# AlBPN (P3m1): finding the biaxial strain in the (0001) plane that gives the wanted mean nearest-neighbour distance

Here the goal is a mean nearest-neighbour distance of 1.7844 Å for AlBPN (P3m1), within 0.0009 Å, and the setting to vary is biaxial strain in the (0001) plane. All runs use PBEsol in VASP 6.6.1. The available runs are at 0, +0.8, +1.6 and +2.4 %, and computing at any other setting was not possible.

Starting at 0 %, the result is 1.7665 Å. So far the result is too low, and stretching a crystal usually moves its atoms apart. That points to +1.6 %, and running it gave 1.7783 Å.

A straight line through the last two runs reaches the target at about +2.43 %. The nearest available setting is +2.4 %, which gives 1.7839 Å. That matches 1.7844 Å within tolerance, so the search is done.